### Searching crystals that contain arsenic for a target bulk modulus

This protocol describes a search through 12 crystals that contain arsenic for a bulk modulus of 50.19 GPa, within 2.00 GPa. The candidates are calculated one by one with SevenNet 0.13.0 at the SevenNet-l3i5 level.

Earlier calculations already give the formation energy for every candidate. These values are collected in the following table.

```
candidate            formation energy (eV/atom)
Ga2In3AsP4 (R3m)                         -0.277
AlGa3Sb2As2 (P-4m2)                      -0.232
Zn3AsP (P-6m2)                           -0.157
Nb6AsP5 (Imm2)                           -0.944
In4As3P (Amm2)                           -0.235
Mg14SiAs (Amm2)                           0.009
Au3AsSe3 (R3c)                           -0.064
Al2AsP (F-43m)                           -0.572
Al3Ga3SbAs5 (P3m1)                       -0.359
CdSiAs2 (I-42d)                          -0.137
AlGaInAs3 (P3m1)                         -0.340
Ga4In2Sb3As2P (Pm)                       -0.206
```

Earlier results for crystals that contain arsenic show that those with a higher formation energy mostly have a lower bulk modulus. This guides the choice of the next candidate.

Run 1: Ga4In2Sb3As2P, which gives 45.95 GPa. Too low. The next candidate should have a lower formation energy, so we take AlGa3Sb2As2, whose formation energy is -0.232 eV/atom. Result: 51.55 GPa. Hence this crystal is the one we set out to find, and the search ends.